For ZnO (wurtzite), we look for the pressure that brings the density to 5.40 g/cm³, within 0.01 g/cm³. Each run uses PBE in the unnamed plane-wave code. Here the calculations cover -2, -1, 0 and 2.1 GPa and no other settings.

We begin with -1 GPa, which gives 5.44 g/cm³. Right now we are too high. Here the physics helps: pressure raises the density. That points us to -2 GPa, which gives 5.40 g/cm³. Close enough: the result sits within the tolerance, so the search ends here.